### Search over biaxial strain in the (001) plane for a target bulk modulus of Ga2AsP (P-4m2)

Using Quantum ESPRESSO with PBEsol, I looked for the biaxial strain in the (001) plane at which the bulk modulus of Ga2AsP (P-4m2) came to 90.21 GPa, allowing a deviation of 0.70 GPa. The set of settings open to calculation was -3, -2, -1 and 0 %, and nothing else.

The first run, at -2 %, gave 85.34 GPa.

Too low, and one point was not enough to know the direction. A second run at 0 % gave 77.46 GPa.

The last two runs, joined by a straight line, pointed to about -3.2 %. The closest setting I could use was -3 %, and it gave 90.62 GPa.

With that run inside the tolerance, the search was complete after three runs.